The aim of this numerical experiment is to find the biaxial strain in the (0001) plane at which the volume per atom of AlN (wurtzite) reaches 10.68 Å³, within 0.01 Å³, using PBEsol calculations in GPAW. Within the present set of calculations, the setting can take only the values -1, -0.5, 0, +0.5 and +1 %, and values in between are not accessible.

A first calculation at +0.5 % gives a value of 10.61 Å³. As the current result is too low and stretching a crystal usually gives it more volume, the search continues on the side this indicates, with +1 %. That run gives 10.68 Å³. With this value inside the tolerance, the search is complete after two runs.